For 13 crystals of three elements, the task is to find one whose minimum direct gap equals 0.90 eV within 0.20 eV, by calculating the minimum direct gap of single candidates in VASP 6.6.1 with r2SCAN. The mean atomic mass of each candidate is already known and is listed below.

```
candidate  structure  mean atomic mass (u)
Zn3Se2S        I-4m2                    64
LiBO2         P2_1/c                    12
Cs3CuGe4        Pmmn                    94
SrPbO3        P6_3mc                    69
NiPbO2          Cmcm                    74
WGeO5             Pm                    48
KCuO          I4/mmm                    40
Al2SiO5         C2/c                    20
Li2SnF6        P-31m                    27
Mg2TeSe        P-4m2                    64
Mg2SeS            Cm                    40
Cd4HgSe5      P6_3mc                   105
In2BP3         I-4m2                    56
```

The choice of candidates is guided by earlier results for crystals of three elements, in which a higher mean atomic mass mostly goes with a smaller minimum direct gap.

1. Starting with LiBO2, a value of 6.35 eV was obtained.
2. To bring the value down, the search moved to a higher mean atomic mass: NiPbO2, with 74 u, gave 1.00 eV.

The result lies within the tolerance, and the crystal is taken as the one that was looked for.